At which strain along [0001] under uniaxial stress does Zr (hcp) attain a volume per atom of 23.441 Å³, within 0.005 Å³? The question was addressed by a series of EAM calculations in LAMMPS 22 Jul 2025. Runs can be carried out at -0.5, 0, +0.5 and +1 % and at no other settings.

The first run, at 0 %, gave 23.404 Å³. As the result is too low and stretching a crystal usually gives it more volume, the search was moved accordingly. With +0.5 %, 23.440 Å³ was obtained. This lies within the tolerance, and the search was completed.